Using PBE in VASP 6.6.1, I calculate the minimum direct gap of 14 crystals that contain aluminium one at a time until one gives 1.65 eV within 0.10 eV. I list below the mean nearest-neighbour distance of each candidate, as known from earlier calculations.

\begin{tabular}{lrr}
\hline
candidate & structure & mean nearest-neighbour distance (Å) \\
\hline
LaAlSi2O7 & C2/m & 1.72 \\
BaZrAl2O6 & Imm2 & 2.01 \\
ScAl2InN4 & Pmm2 & 1.98 \\
AlGa2P2N & Cm & 2.10 \\
AlGaO3 & Pnma & 1.85 \\
K2AlAgCl6 & Fm-3m & 2.63 \\
Sc2Al3GaN6 & C2/m & 2.10 \\
Mg2Al2O5 & P-1 & 1.81 \\
Al2InN3 & I-4m2 & 1.96 \\
Al6GaAs6P & R3m & 2.46 \\
LuScAlGaO6 & Cm & 1.93 \\
GaAlP2 & Pmc2\_1 & 2.38 \\
AlIn4P5 & I-4 & 2.48 \\
InAlN2 & Pna2\_1 & 1.97 \\
\hline
\end{tabular}

In earlier results for crystals that contain aluminium, the minimum direct gap mostly falls as the mean nearest-neighbour distance rises, so a larger mean nearest-neighbour distance points to a smaller minimum direct gap. I picked candidates on that basis.

Starting with Sc2Al3GaN6, I obtain a minimum direct gap of 1.77 eV. The result is too high. I move to a larger mean nearest-neighbour distance and try GaAlP2 (2.38 Å), which gives 1.61 eV. This crystal meets the target of 1.65 eV, which ends the search.